Question: which of 11 crystals of space group P-4m2 has a mean nearest-neighbour distance of 1.8676 Å, within 0.0300 Å? We calculate the mean nearest-neighbour distance with PBE in Quantum ESPRESSO, one candidate at a time. Known beforehand, the mean atomic mass of the candidates:

| candidate | mean atomic mass (u) |
|---|---|
| NbInO4 | 45 |
| RbInCuN2 | 58 |
| La2MoSbSe2 | 109 |
| NbSiC2 | 36 |
| Ga4BiP3 | 73 |
| HfPbO4 | 75 |
| ScTaO4 | 48 |
| YTaO4 | 56 |
| ZrSiO4 | 31 |
| VFeN2 | 34 |
| Ga4BiAs3 | 89 |

Earlier results on crystals of space group P-4m2 link the two properties. Where the mean atomic mass is higher, the mean nearest-neighbour distance is mostly larger as well, and this guides which candidate to try.

First candidate: HfPbO4. Its mean nearest-neighbour distance comes out at 2.1047 Å.

Too high. So next a crystal with a lower mean atomic mass: RbInCuN2, whose mean atomic mass is 58 u. It gives 2.3544 Å.

RbInCuN2 moves us away from the target instead of toward it. The mean atomic mass alone does not settle it. We go on searching. Since that is too high, we pick a crystal with a lower mean atomic mass, namely ZrSiO4 at 31 u. It gives 1.8803 Å.

So this is the crystal we were looking for.